For SnO2 (I4_1/amd), we want the share of Sn replaced by Ge that gives a lattice parameter a of 4.02 Å within 0.01 Å. Calculations with PBEsol in VASP settle this. Only the settings 0, 25, 50, 75 and 100 % are available for runs.

The first run, at 50 %, gives 3.88 Å. The result lies too low. A single run shows no direction, so we add one at 0 %, giving 4.01 Å. This meets the target of 4.02 Å within the tolerance, so no further runs are needed. In total the search took two runs.